Screening crystals that contain tungsten for a target formation energy

Among 9 crystals that contain tungsten, one with a formation energy of -0.063 eV/atom to within 0.008 eV/atom is sought. Candidates are calculated one after another, using PBEsol in ABINIT. The table below lists the volume per atom of each candidate, taken from earlier calculations.

| candidate | structure | volume per atom (Å³) |
|---|---|---|
| TaCo6W | P-6m2 | 11.3 |
| TaNbW2 | Pmmm | 16.5 |
| TiW7 | Im-3m | 15.6 |
| WN | wurtzite | 11.6 |
| WMoN2 | P-6m2 | 10.0 |
| NbWMo2 | Heusler | 15.9 |
| AlW | Cmme | 15.6 |
| TaW2Mo | Heusler | 16.0 |
| Al5CuWMo | P4/mmm | 14.4 |

Within crystals that contain tungsten, earlier results associate a larger volume per atom mostly with a higher formation energy, which guides the choice. Starting with WMoN2, the calculated formation energy is -0.444 eV/atom. Since the value falls short of the target, the search moves to a larger volume per atom and takes TaW2Mo (16.0 Å³). Its result is -0.079 eV/atom. The last two results, taken on a straight line, reach the target at a volume per atom of approximately 16.3 Å³. The candidate closest to this value is TaNbW2 (16.5 Å³), for which the result is -0.062 eV/atom. This lies within the tolerance, which identifies this crystal as the one sought.